Finding a set density among crystals of space group P4/mmm that contain gallium

The question is which of 10 crystals of space group P4/mmm that contain gallium reaches a density of 7.80 g/cm³, within 0.09 g/cm³. Each candidate is calculated in turn, with r2SCAN+rVV10 in VASP. The mean atomic mass is already known for each candidate:

\begin{tabular}{lr}
\hline
candidate & mean atomic mass (u) \\
\hline
Ga2PN & 46.1 \\
MnGa & 62.3 \\
GaCuS2 & 49.3 \\
GaAlAs2 & 61.6 \\
BaGaO2F & 51.6 \\
GaInTe2 & 109.9 \\
GaAgO2 & 52.4 \\
AlGaIr2 & 120.3 \\
GaInN2 & 53.1 \\
GaInSb2 & 107.0 \\
\hline
\end{tabular}

The choice uses a trend seen before in crystals of space group P4/mmm that contain gallium. Crystals of this kind with a higher mean atomic mass mostly have a higher density.

1. Ga2PN is calculated first. The density is 5.79 g/cm³.
2. Below the target. Next candidate: MnGa, with a higher mean atomic mass of 62.3 u. Result: 7.74 g/cm³.

It matches 7.80 g/cm³ within the tolerance. The search ends with this crystal.